Among 11 crystals of space group Pm-3m, a crystal with a linear thermal expansion coefficient at 300 K of 34 ×10⁻⁶/K within 1 ×10⁻⁶/K is sought. The linear thermal expansion coefficient at 300 K is calculated for one candidate at a time, with PET-OMAD-S in UPET. Values of shear modulus from earlier calculations are available for all candidates. They are given below.

| candidate | shear modulus (GPa) |
|---|---|
| CsK3F4 | 14.2 |
| Y4PS3 | 45.9 |
| SrPb3Te4 | 18.8 |
| La4P3S | 24.4 |
| HfTi3C4 | 145.5 |
| La4P3Se | 21.1 |
| Zr3TiC4 | 145.4 |
| La4P3Te | 20.1 |
| Y3AlC | 67.2 |
| ScTi3N4 | 180.5 |
| Zr4PN3 | 104.5 |

A trend is known from earlier results for crystals of space group Pm-3m: a higher shear modulus mostly goes with a smaller linear thermal expansion coefficient at 300 K. It is applied here to guide the choice.

The first candidate is Zr4PN3, with a calculated linear thermal expansion coefficient at 300 K of 9 ×10⁻⁶/K.

With the result too low, CsK3F4 is calculated next, as its shear modulus of 14.2 GPa is lower. The value obtained is 34 ×10⁻⁶/K.

The target of 34 ×10⁻⁶/K is met, so this is the crystal that was looked for.